### Searching among crystals of space group F-43m for a chosen formation energy

A formation energy of -2.7678 eV/atom, within 0.1000 eV/atom, is the target. The 13 candidates are crystals of space group F-43m, and each is calculated individually with PBE in VASP. Earlier calculations provide the mean nearest-neighbour distance of the candidates. The following table summarises them.

| candidate | mean nearest-neighbour distance (Å) |
|---|---|
| Ni4SiGeO8 | 1.83 |
| SrLaZnSbO6 | 2.16 |
| LaZrAlPbO6 | 2.11 |
| Zn2AlAg | 2.77 |
| BaSrYTaO6 | 2.23 |
| TiCoPtMo | 2.64 |
| CoCuAgSn | 2.72 |
| Ta4FeTe4Se4 | 2.56 |
| CrCoIrPb | 2.73 |
| BaSrMgWO6 | 2.14 |
| LaLuCrGa6 | 2.65 |
| TaAlWMo | 2.76 |
| SrNbCrGeO6 | 2.13 |

For crystals of space group F-43m, earlier results link mean nearest-neighbour distance and formation energy. Those with a larger mean nearest-neighbour distance mostly have a higher formation energy. This relation guides the choice.

Beginning with TiCoPtMo, the calculated formation energy is -0.2438 eV/atom. Since the result lies above the target, a crystal with a smaller mean nearest-neighbour distance is taken next: LaZrAlPbO6, at 2.11 Å, which gives -2.8291 eV/atom. This crystal is therefore the one that was sought.